### Target maximum gap near the Fermi level of LiTaO3 (R3c) via control of share of Ta replaced by Te

The question is at which share of Ta replaced by Te the maximum gap near the Fermi level of LiTaO3 (R3c) equals 2.190 eV, to within 0.008 eV. It is answered by r2SCAN calculations carried out in the unnamed plane-wave code. Runs are available only at the following settings: 0, 7.14, 12.5 and 25 %.

Starting at 0 %, the result is 4.362 eV.

The first run used a setting at one end of the available range and gave a value above the target. Only settings on one side remain. The next run uses 7.14 % and gives 2.514 eV.

The target has not yet been reached in the direction of the last step, so the setting is moved further, to 25 %. Result: 2.191 eV.

This is within the tolerance, and the search ends.